Finding the share of F replaced by Br that gives KF (rock salt) a chosen volume per atom

We seek the share of F replaced by Br at which KF (rock salt) has a volume per atom of 33.428 Å³, to within 0.600 Å³. The answer comes from PET-OMAD-S calculations run in UPET 0.3.1. Calculations are available only at 0, 25, 50, 75 and 100 %.

A first run at 75 % gives 32.159 Å³. This value is too low. One run does not show which way to move, so a second run is made at 50 %. It gives 28.776 Å³. The value moved away from the target. A run on the opposite side, at 100 %, gives 35.110 Å³. The neighbouring settings 75 % and 100 % bracket the target of 33.428 Å³. Neither result lies within the tolerance. The closer of the two is 75 %, with 32.159 Å³. A straight line between the two results reaches the target at about 86 %.

The table below lists all runs described above. They appear in the order in which they were made.

<table>
<tr><th>share replaced (%)</th><th>volume per atom (Å³)</th></tr>
<tr><td>75</td><td>32.159</td></tr>
<tr><td>50</td><td>28.776</td></tr>
<tr><td>100</td><td>35.110</td></tr>
</table>